We look for an elastic constant C44 of 22 GPa, within 4 GPa, among 10 crystals that contain titanium. Each candidate is calculated in turn with PET-OMat-S in UPET.

The formation energy of each candidate is known from earlier calculations:

```
candidate           formation energy (eV/atom)
TiMnAlPt (F-43m)                        -0.721
HfTiGe (P4/nmm)                         -0.397
Ti2Ta2NiIr5 (P4mm)                      -0.545
TiCo2Sn (Heusler)                       -0.382
TiNb4CN4 (R3m)                          -1.019
TiAl2 (fluorite)                         0.223
Ti2VPt (Heusler)                        -0.514
Ti2Fe8WMo (P3m1)                        -0.135
Ti2SnP (P6_3/mmc)                       -0.819
Ti2VC2N (I4mm)                          -1.037
```

Earlier results for crystals that contain titanium show that those with a higher formation energy mostly have a lower elastic constant C44. This guides the choice of the next candidate.

The search begins with Ti2VPt, whose elastic constant C44 is 49 GPa. Since the value lies above the target, we take TiCo2Sn, whose formation energy is higher at -0.382 eV/atom. Its result is 100 GPa. The result for TiCo2Sn moved away from the target, against the rule of thumb. So formation energy alone does not settle it, and the search goes on. Since the value lies above the target, we take TiAl2, whose formation energy is higher at 0.223 eV/atom. Its result is 21 GPa. Since this lies within the tolerance, the search ends with this crystal.